Goal: find which of 11 crystals that contain cadmium has a minimum direct gap of 0.9 eV, within 0.1 eV. Candidates are calculated one at a time with optB88-vdW in VASP 6.6.1. Before these calculations, all structures had been relaxed with PBE. The mean atomic mass of each candidate is already known:

| candidate | structure | mean atomic mass (u) |
|---|---|---|
| Be2CdHgS4 | P3m1 | 57 |
| CdSe | zinc blende | 96 |
| CdSiO3 | Pmn2_1 | 38 |
| ZnCdTe2 | P3m1 | 108 |
| SrMg2CdH8 | P-3m1 | 21 |
| Al2CdTe4 | I-4 | 97 |
| In2CdTe4 | I-4 | 122 |
| Be2CdHgTe4 | P3m1 | 105 |
| MgZn2Cd2S5 | R3m | 54 |
| MgZn2Cd2Te5 | R3m | 102 |
| ZnCdSeS | P3m1 | 72 |

Among crystals that contain cadmium, a higher mean atomic mass has mostly gone with a smaller minimum direct gap in earlier results, and the choice follows this.

Starting with CdSiO3, we obtain a minimum direct gap of 1.7 eV.

The result is above the target, so the next candidate has a higher mean atomic mass. CdSe, at 96 u, gives 0.4 eV.

A straight line through the last two results meets the target at a mean atomic mass of about 74 u, so we calculate ZnCdSeS, the nearest remaining at 72 u, and get 0.6 eV.

The result is below the target, so the next candidate has a lower mean atomic mass. Be2CdHgS4, at 57 u, gives 1.1 eV.

With all four runs done, the search has not reached its target of 0.9 eV. The mean atomic mass sought should fall between 57 u and 72 u, as the results and the search rule indicate, but the untried candidates all lie outside that range. The closest value, 1.1 eV, belongs to Be2CdHgS4.